A search of crystals that contain gallium for a prescribed band gap

Calculations with LAK in VASP 6.6.1 are made, one candidate after another, to find which of 9 crystals that contain gallium reaches a band gap of 2.69 eV within 0.10 eV. These calculations start from structures that had been relaxed with r2SCAN.

As a guide, the table below gives the mean atomic mass, which is known for every candidate:

| candidate | structure | mean atomic mass (u) |
|---|---|---|
| GaB4N5 | R3m | 18.3 |
| Sc2Ga2InN5 | R3m | 41.4 |
| Ga2Se3 | C2/m | 75.3 |
| NbGaO4 | P2_1/c | 37.8 |
| Al2GaInN4 | Cm | 36.8 |
| GaAgTe2 | I-42d | 108.2 |
| AlGaIn2O6 | Cm | 42.2 |
| GaInSbP3 | P3m1 | 66.5 |
| YGa3 | Cu3Au type | 74.5 |

For crystals that contain gallium, previous results indicate that the band gap is mostly smaller where the mean atomic mass is higher. The choice of the next candidate is based on this trend. Starting with AlGaIn2O6, one obtains a band gap of 2.30 eV. As the result falls short of the target, the next candidate should have a lower mean atomic mass. Al2GaInN4, with 36.8 u, gives 2.72 eV. This crystal therefore meets the requirement, and the search ends.